The question here is at which uniaxial strain along z the energy above the undeformed crystal of KTaO3 (cubic perovskite) reaches 6 meV/atom, within 1 meV/atom, and we answer it with PBEsol calculations in the unnamed code. Keep in mind, though, that runs are possible at -3, -2.4, -1.8, -1.2 and −0.6 % and nowhere in between.

Our opening run at −1.2 % yields 3 meV/atom. The value so far is too low, and since the energy rises as the crystal is deformed further, the next setting to try is −2.4 %, which gives 11 meV/atom. So the target lies between the results at −2.4 % and −1.2 %, and the next run goes at −1.8 %, in between. It gives 6 meV/atom. This lands close enough to 6 meV/atom, so we are done after three runs.